The aim is to find the biaxial strain in the (001) plane at which GaPt2Sb (Pmn2_1) has a density of 13.437 g/cm³, to within 0.020 g/cm³. The runs use PBEsol in VASP. Only a fixed set of settings can be run here: -1.2, 0, +1.2 and +2.4 %.

We start at 0 % and get 13.659 g/cm³. So far the result is too high. We know that stretching a crystal usually lowers its density. That points to +2.4 %, which gives 13.431 g/cm³. That is within the tolerance, so the search stops here. An interpolation between the runs suggests that 13.437 g/cm³ is hit exactly at about +2.34 %.